# The maximum zone-centre phonon frequency without LO shift across crystals of space group I-4m2 that contain boron and the search for a target value

We search 10 crystals of space group I-4m2 that contain boron for one with a maximum zone-centre phonon frequency without LO shift of 786.5 cm⁻¹ to within 10.0 cm⁻¹. Candidates are calculated one after another using MACE-MPA-0 in MACE. The table below lists the bulk modulus of the candidates, as obtained in earlier calculations.

```json
[
  {"candidate": "Ga2BSbAs2", "bulk modulus (GPa)": 64.32},
  {"candidate": "ScBS3", "bulk modulus (GPa)": 92.05},
  {"candidate": "ErCoAuB2", "bulk modulus (GPa)": 163.93},
  {"candidate": "AlB2PN2", "bulk modulus (GPa)": 156.32},
  {"candidate": "FeCoB2", "bulk modulus (GPa)": 241.60},
  {"candidate": "GaB2PN2", "bulk modulus (GPa)": 168.37},
  {"candidate": "In2BAsP2", "bulk modulus (GPa)": 69.05},
  {"candidate": "WMoB2", "bulk modulus (GPa)": 417.28},
  {"candidate": "ErCoAgB2", "bulk modulus (GPa)": 137.63},
  {"candidate": "MnFeB2", "bulk modulus (GPa)": 251.35}
]
```

Earlier results for crystals of space group I-4m2 that contain boron show that those with a higher bulk modulus mostly have a higher maximum zone-centre phonon frequency without LO shift. This tendency guides the choice among the candidates. A first calculation for AlB2PN2 yields 648.7 cm⁻¹. The result lies below the target. Moving to a higher bulk modulus, we calculate MnFeB2 (bulk modulus 251.35 GPa) and find 781.0 cm⁻¹. With this result, the crystal sought has been found, after two runs in total.